The aim is to find the strain along [001] under uniaxial stress at which Y2GeS4 (I-4m2) has a minimum direct gap of 1.298 eV within 0.009 eV, using PBE calculations in VASP 6.6.1. Runs are available only at 0, +0.75, +1.5 and +2.25 %.

The search starts at 0 %, where the value is 1.413 eV.

The starting run, at the edge of the range, returned a value above the target. This leaves settings on a single side. The run with +0.75 % follows and yields 1.355 eV.

From the last two runs, a straight line places the target at roughly +1.49 %, so the nearest available setting, +1.5 %, is run next and gives 1.297 eV.

This meets the target of 1.298 eV within the allowed deviation. No further runs are needed.

The runs described above are summarized below in chronological order.

| strain (%) | minimum direct gap (eV) |
|---|---|
| 0 | 1.413 |
| 0.75 | 1.355 |
| 1.5 | 1.297 |